Finding the pressure that gives AlB2N3 (Fmm2) a target band gap

At which pressure does the band gap of AlB2N3 (Fmm2) come to 2.15 eV, within 0.01 eV? Calculations with rev-vdW-DF2 in Quantum ESPRESSO 7.5 answer the question. For this question, the data set offers runs at 0, 0.5, 1 and 1.5 GPa and nowhere else.

The search begins at 0 GPa, which gives 2.21 eV. A value that is too high at the outermost setting leaves only one direction open. The search therefore tries 1 GPa next and obtains 2.09 eV. Drawing a straight line through the last two results, we expect the target at about 0.50 GPa. The run at 0.5 GPa, the nearest option, yields 2.15 eV. The target, 2.15 eV, is reached within the tolerance, and the search stops.